### Finding a target work function among films that contain copper

This page records a search among 10 films that contain copper for a work function of 4.41 eV, within 0.03 eV. Each candidate is calculated in turn with PBEsol in the unnamed plane-wave code.

For reference, mean nearest-neighbour distance is listed below for all candidates, taken from calculations made earlier.

| candidate | crystal structure | film | mean nearest-neighbour distance (Å) |
|---|---|---|---|
| CoCu2(110) | I4/mmm | 5.2 Å | 2.42 |
| Zr2Cu(001) | I4/mmm | 11.0 Å | 2.79 |
| YCuAgSi2(100) | – | 8 Å, Ag at the surface | 2.47 |
| NiCu5(100) | C2/m | 18.4 Å | 2.48 |
| Cu2AgSn(001) | Cmcm | 11.0 Å | 2.67 |
| CuAu5Sn6(10-10) | P-3m1 | 11.2 Å | 2.72 |
| Al5Ni2Cu3(010) | Cm | 6.0 Å | 2.42 |
| MgCu4P2(001) | P4_2/mnm | 5.6 Å | 2.29 |
| CuAu3(311) | Cu3Au type | 6.0 Å | 2.64 |
| MgAl2Cu(001) | Cmcm | 10.6 Å | 2.52 |

For films that contain copper, earlier results indicate that the work function is mostly smaller when the mean nearest-neighbour distance is larger. This trend was applied when selecting candidates.

For Zr2Cu(001), the first candidate, a work function of 4.05 eV is calculated. The result is below the target. CuAu3(311), whose mean nearest-neighbour distance is smaller (2.64 Å), is calculated next, and 5.05 eV is obtained. Following a straight line through the last two results, a mean nearest-neighbour distance of about 2.74 Å should fit. CuAu5Sn6(10-10), with 2.72 Å, is the nearest remaining and gives 4.39 eV. The search is complete at this point. The crystal sought is this one, found after three runs.